Among 11 crystals of three elements, I searched for one whose minimum direct gap is 6.5 eV to within 0.2 eV. Each candidate was calculated separately with B3PW91 in PySCF. The crystal structures were relaxed beforehand with r2SCAN. The table below lists the mean atomic mass of each candidate, which was already known.

```
candidate         structure  mean atomic mass (u)
B2SbP                 P-4m2                 43.59
Al4SbP3                Amm2                 40.33
Cd4TeSe3               P3m1                101.77
SnPbO3     cubic perovskite                 74.78
Si2GeSn               P-4m2                 61.88
Sn2TeS3                  C2                 76.87
BaZrO3     cubic perovskite                 55.31
Ru4Si3Ge                 R3                 70.15
TiGeO4                F-43m                 30.75
Si5GeSn2                 Pm                 56.31
Ge3SnTe4               Pmmm                105.88
```

To choose among the candidates, I rely on earlier results for crystals of three elements, which show that those with a higher mean atomic mass mostly have a smaller minimum direct gap.

Starting candidate: Cd4TeSe3, result 1.1 eV. Since the value falls short of the target, I took TiGeO4, whose mean atomic mass is lower at 30.75 u. The result was 6.4 eV. This is the crystal the search was meant to find, and no further candidates need checking.